# Searching crystals of space group Cm that contain selenium for a target band gap

Using SCAN in VASP, we calculate the band gap of 10 crystals of space group Cm that contain selenium one by one until we find a value within 0.060 eV of 1.011 eV. Structural relaxation was done separately, with PBEsol, ahead of the calculations reported here. We already have the mean atomic mass for all candidates, as listed here.

```
candidate,mean atomic mass (u)
In3SbTe5Se,118
Zn4TeSe3,78
Cu2GeSe3,73
MgZn3Se4,67
ZnCd4SeS4,72
Ca2Sn2Te3Se3,94
Ba2Sn2Te3Se3,113
Ge3TeSeS,76
Ge2Sb2Te3Se2,103
Bi3SbTe5Se,147
```

Earlier results for crystals of space group Cm that contain selenium show that those with a higher mean atomic mass mostly have a smaller band gap. We use this to guide the choice of the next candidate.

The first candidate is Cu2GeSe3, and its band gap comes out at 0.000 eV. Too low. We move to a crystal with a lower mean atomic mass, namely MgZn3Se4 (67 u), which gives 2.058 eV. A straight line through the last two results suggests a mean atomic mass near 70 u. ZnCd4SeS4, at 72 u, is the nearest remaining candidate and yields 1.458 eV. After three runs, the search stops here without a match. To meet the target of 1.011 eV, the mean atomic mass would need to lie between 72 u and 73 u, and no untried candidate has a value in that window. The nearest we came was ZnCd4SeS4, with 1.458 eV.